**A search over biaxial strain in the (110) plane for the wanted density of Ga2CdSe4 (I-4)**

Here is the question. At which biaxial strain in the (110) plane does the density of Ga2CdSe4 (I-4) reach 4.88 g/cm³, within 0.01 g/cm³? We answer it with PBE calculations in VASP. Nothing between the listed points is computed. The available settings are -0.75, 0, +0.75 and +1.5 %.

We start at 0 %. The result is 4.99 g/cm³. The value came out too high. What we know is that stretching a crystal usually lowers its density. So +0.75 % is the sensible next step. It gives 4.93 g/cm³. A linear estimate from the last two points puts the target near +1.37 %. We run at +1.5 %, the closest available setting. That gives 4.88 g/cm³. That is close enough to the target. The search took three runs.